### Search over strain along [11-20] under uniaxial stress for a target volume per atom of BeTe (wurtzite)

At which strain along [11-20] under uniaxial stress does the volume per atom of BeTe (wurtzite) reach 21.65 Å³, within 0.01 Å³? Calculations with LDA in Quantum ESPRESSO are used to find it. Calculations are limited to -0.75, 0, +0.75 and +1.5 %.

Run 1, at 0 %: 21.45 Å³.

Stretching a crystal usually gives it more volume. With the value too low, +1.5 % is the next setting, and it yields 21.64 Å³. This is within the tolerance, and the search ends after two runs.